The question here is which of 13 crystals that contain sodium has a volume per atom of 11.773 Å³, within 0.600 Å³. We calculate the volume per atom for one candidate at a time, using PBEsol in VASP 6.6.1. The mean atomic mass is known beforehand for all candidates and is given in the following table.

| candidate | mean atomic mass (u) |
|---|---|
| Na2MgSe2 (P-4m2) | 46 |
| NaLaScNbO6 (C2/m) | 40 |
| NaAgO (P-42m) | 49 |
| Na2MgSeS (I2_12_12_1) | 36 |
| KNa2P (Heusler) | 29 |
| NaAgF2 (P4/mmm) | 42 |
| Na2MnAgF6 (Fm-3m) | 32 |
| Na8PtIrO8 (P4/m) | 39 |
| NaBF4 (Cmcm) | 18 |
| NaLiV2O6 (C2/c) | 23 |
| NaLaMoO5 (P4/nmm) | 42 |
| NaYS2 (R-3m) | 44 |
| Na3CaLuSe4 (P-43m) | 67 |

In crystals that contain sodium, as earlier results show, the volume per atom is mostly larger when the mean atomic mass is higher. This served as our guide in the search.

For Na2MnAgF6, the first candidate, the calculated volume per atom is 14.797 Å³.

The result is above the target. We therefore pick KNa2P, whose mean atomic mass is lower at 29 u, and obtain 22.968 Å³.

Here the result for KNa2P went against the trend in mean atomic mass, moving away from the target. We take this into account and continue. To bring the value down, we take NaBF4, which has a lower mean atomic mass (18 u). This gives 11.998 Å³.

This is the crystal we were looking for, so the search ends here.